The goal is an electronic permittivity of 7.8 for SiC (zinc blende), within 0.1. We vary the share of Si replaced by Ge and calculate with PBEsol in VASP. Calculations are available only at 25, 50, 75 and 100 %.

Run one uses 50 % and gives 7.6. This falls short of the target. A single run gives no direction. At 75 %, the result is 7.8. It matches the target of 7.8 within the tolerance. No further runs are needed.